The task is to find, among 13 crystals of space group R3m, a crystal whose density is 3.669 g/cm³ to within 0.300 g/cm³. Each candidate is calculated in turn with PBEsol, using Quantum ESPRESSO 7.5.

Below you find the mean atomic mass of each candidate, taken as known before the search starts.

| candidate | mean atomic mass (u) |
|---|---|
| CdHgSeS | 106 |
| AlBSbAs | 59 |
| Al2GaInP4 | 45 |
| ZnAlPS | 39 |
| TaNb3VN5 | 58 |
| Si13Ge | 31 |
| PdSnSb2 | 117 |
| AlSbAsN | 59 |
| Ta5AlSiC3 | 100 |
| MgGeSb2 | 85 |
| HfTiNb2C4 | 58 |
| Si7PbC8 | 31 |
| Sr3CaAl6O13 | 29 |

The choice of candidates is guided by earlier results for crystals of space group R3m, in which a higher mean atomic mass mostly comes with a higher density. We start with Sr3CaAl6O13, whose density comes out as 3.076 g/cm³. Since we are below the target, the next candidate should have a higher mean atomic mass. We choose ZnAlPS, whose mean atomic mass is 39 u, and get 3.261 g/cm³. Because the value is below the target, we look for a higher mean atomic mass and take TaNb3VN5 (58 u). Its result is 9.549 g/cm³. A straight line through the last two results puts the target at a mean atomic mass of about 40 u. Nearest remaining: Al2GaInP4 (45 u), which gives 3.499 g/cm³. This matches the target of 3.669 g/cm³, so the search stops after four runs.